The question addressed here is at which biaxial strain in the (001) plane the in-plane stress of TaVMoSi6 (P2) reaches -5.987 GPa, within 1.000 GPa, and calculations with SIESTA at the PBE level are used to answer it. In practice this question can only be addressed at -2.4, -1.2, +1.2 and +2.4 %, since these are the only settings at which runs are possible.

The opening run is made at +2.4 % and returns 9.772 GPa. The result so far was too high, and since more stretching needs more tensile stress, the next run used +1.2 %, which gave 5.114 GPa. A linear estimate based on the two latest runs gives roughly -1.7 %, and the calculation at the closest available setting, -1.2 %, returns -5.724 GPa. This value is within the tolerance of the target, so no further runs were needed, and the search was complete after three runs.